This search goes through 13 crystals of space group Cmmm for a formation energy of -0.717 eV/atom, within 0.100 eV/atom. PBEsol calculations in VASP treat one candidate at a time.

The table lists the mean nearest-neighbour distance of each candidate, taken from earlier calculations.

| candidate | mean nearest-neighbour distance (Å) |
|---|---|
| RuGeO4 | 1.9176 |
| VCrO4 | 1.8959 |
| ZrSb2O | 2.5648 |
| TiAl8Ir3 | 2.5670 |
| MnMoO4 | 1.9054 |
| Sr3HfTa2O9 | 2.1812 |
| Sr3Zr2HfO9 | 2.2174 |
| HfMoO4 | 2.0289 |
| NbRu | 2.6409 |
| YSc2InN4 | 2.2994 |
| ScZr2InN4 | 2.2628 |
| BaO2 | 1.9041 |
| ZrHfCo4Si4 | 2.3457 |

For crystals of space group Cmmm, earlier results link a larger mean nearest-neighbour distance to a higher formation energy in most cases, which helps pick the next candidate. Starting with BaO2 gives -1.901 eV/atom. Too low. Next comes Sr3Zr2HfO9, with a larger mean nearest-neighbour distance of 2.2174 Å. Result: -3.398 eV/atom. Sr3Zr2HfO9 breaks the rule of thumb by moving away from the target. The mean nearest-neighbour distance is not the only factor. The search continues from here. Since the value is too low, NbRu is tried next for its larger mean nearest-neighbour distance of 2.6409 Å. It gives -0.059 eV/atom. By a straight line through the two latest results, the target lies near a mean nearest-neighbour distance of 2.5574 Å. ZrSb2O, at 2.5648 Å, is nearest and gives -0.736 eV/atom. That matches -0.717 eV/atom within the tolerance. The search stops after four runs.